Tuning the strain normal to the plane of SiGeN2O (P2_1) by changing the biaxial strain in the (001) plane

In this example we wanted to know at which biaxial strain in the (001) plane the strain normal to the plane of SiGeN2O (P2_1) reached -0.74 %, within 0.10 %. We answered this with PBEsol calculations in VASP. We restricted ourselves to -2.4, -1.2, +1.2 and +2.4 %, because no calculations could be carried out at any other setting.

We started at -1.2 % and got 0.58 %. At this point the value was too high. We knew that a crystal that is stretched in a plane usually gets thinner across it, so we chose +2.4 % as the next setting, on the side that this pointed to. It gave -1.27 %. The last two runs defined a straight line, which met the target at about +1.4 %. We chose +1.2 % as the nearest setting, and it gave -0.73 %. That result fell within the tolerance of the target, and we ended the search after three runs.

To review the procedure, the table below shows every run in the order in which it was performed.

| strain (%) | normal strain (%) |
|---|---|
| -1.2 | 0.58 |
| 2.4 | -1.27 |
| 1.2 | -0.73 |